## Which thickness of a hydrogen-capped film with (110) faces brings GeSn (zinc blende) to the desired band gap

I looked for the thickness of a hydrogen-capped film with (110) faces at which GeSn (zinc blende) has a band gap of 0.7 eV, allowing 0.1 eV either way, using LDA in CP2K. As it stands, we can compute results at 4.3, 6.5, 8.6 and 10.8 Å and at no other settings.

The starting point was 4.3 Å, where the result was 1.7 eV.
With the extreme setting of the first run giving too high a result, every remaining candidate lay on a single side of it. Of these, 6.5 Å was tried next, and the calculation returned 1.1 eV.
The last step went the right way but not far enough, so I went further, to 10.8 Å. It gave 0.7 eV.
With this result the target is met within the tolerance, after three runs.

All runs referred to so far appear in the table below, in the sequence in which they were performed.

```
thickness (Å)  band gap (eV)
4.3                      1.7
6.5                      1.1
10.8                     0.7
```